At which biaxial strain in the (001) plane does the density of Si2Ge (C2/m) reach 3.331 g/cm³ within 0.010 g/cm³? Determined by calculations with PET-MAD-S 1.6 in UPET 0.3.1. The available settings are limited to -3, -1.5, 0, +1.5 and +3 %.

Starting at 0 %, the result is 3.402 g/cm³.

Current value: too high. Because stretching a crystal usually lowers its density, the search moves to +1.5 % and obtains 3.338 g/cm³. The search is complete after two runs, as this result lies within tolerance.